Calculations with LDA in GPAW were run one candidate at a time to find which of 11 crystals that contain magnesium had a band gap of 0.43 eV, within 0.10 eV.

The table below gives the mean nearest-neighbour distance for each candidate, taken from calculations made earlier.

```
candidate     structure  mean nearest-neighbour distance (Å)
MgZnSn     half-Heusler                                 2.71
CaMg2C3N6          C2/m                                 1.48
MgTiB2O6            R-3                                 1.50
Mg2ZrSnO6         Fm-3m                                 2.15
BaMg2Bi2          P-3m1                                 3.04
MgAgSb     half-Heusler                                 2.77
Mg6BiAs3             Cm                                 2.65
Mg2GePBr3        P4/mmm                                 2.67
MgZn3O4           P-4m2                                 1.94
Li2Mg       cubic Laves                                 2.86
MgC2             rutile                                 1.54
```

Earlier results for crystals that contain magnesium showed that those with a larger mean nearest-neighbour distance mostly had a smaller band gap, and this guided the choice of candidates.

The first candidate was Mg2GePBr3, whose band gap came out at 0.00 eV. That was too low, so a crystal with a smaller mean nearest-neighbour distance came next: Mg6BiAs3, whose mean nearest-neighbour distance was 2.65 Å. It gave 0.49 eV. This crystal met the requirement, and no further candidates were checked.